Using LDA in the unnamed plane-wave code, we look for the uniaxial strain along x that brings the volume per atom of GaN (wurtzite) to 11.37 Å³, with a tolerance of 0.02 Å³. The available settings are limited to 0, +1.2, +1.8 and +3 %.

Our first try is at 0 %, which gives 11.05 Å³. Our current value is too low, and stretching a crystal usually gives it more volume. The search therefore moves to +1.8 %, which gives 11.25 Å³. A straight line through the last two runs reaches the target at about +2.88 %. The nearest setting available is +3 %, which gives 11.38 Å³. The result is close enough to the target, so we are done after three runs.

To close this part, the table below shows each of the runs in turn, in the order they were made.

```
strain (%)  volume per atom (Å³)
0                          11.05
1.8                        11.25
3                          11.38
```